### Density of states near the Fermi level of La (P6_3/mmc) as a function of pressure

The aim is to find the pressure at which La (P6_3/mmc) has a density of states near the Fermi level of 1.615 states/eV per atom to within 0.004 states/eV per atom. Each run is a PBE calculation in Quantum ESPRESSO. Runs are restricted to 0, 0.5, 1 and 1.5 GPa, with no intermediate settings possible.

The search begins at 0 GPa, with a result of 1.670 states/eV per atom.

Too high a value from the first run, made at the outermost setting, leaves one side to search. Running 1 GPa next yields 1.615 states/eV per atom.

With the result this close to 1.615 states/eV per atom, within the tolerance, no further runs are needed. The search took two runs.